The biaxial strain in the (0001) plane is varied until the mean nearest-neighbour distance of Cd2AsCl (P3m1) comes to 2.60 Å, within 0.01 Å. The runs use PBE in GPAW 26.7.0. The search is limited to the settings -3.6, -2.4, -1.2 and 0 %, since runs are possible there and nowhere else.

Starting at 0 %, the calculation gives 2.64 Å. The current result is too high, and stretching a crystal usually moves its atoms apart. The search therefore continues with -1.2 %, which gives 2.63 Å. That step went the right way, though not far enough. A run at -2.4 %, further in the same direction, gives 2.62 Å. The value moved toward the target without reaching it. The next run is further along, at -3.6 %, and gives 2.60 Å. This is within the tolerance, and the search ends after four runs.